### Biaxial strain in the (0001) plane needed for Y2Se2S (P-6m2) to reach a target mean nearest-neighbour distance

At which biaxial strain in the (0001) plane does the mean nearest-neighbour distance of Y2Se2S (P-6m2) come to 2.7858 Å, within 0.0020 Å? SCAN calculations in GPAW were used to find out. The available runs covered -1, 0, +1 and +2 %, and nothing in between or beyond.

At 0 %, the initial run yielded 2.7599 Å. The last result was too low. The next setting, +1 %, was chosen on the side indicated by the fact that stretching a crystal usually moves its atoms apart. It gave 2.7731 Å. A straight-line estimate through the last two results gave roughly +2.0 %. Rounded to the nearest available setting, +2 %, this yielded 2.7862 Å. The tolerance was met, and the search ended here.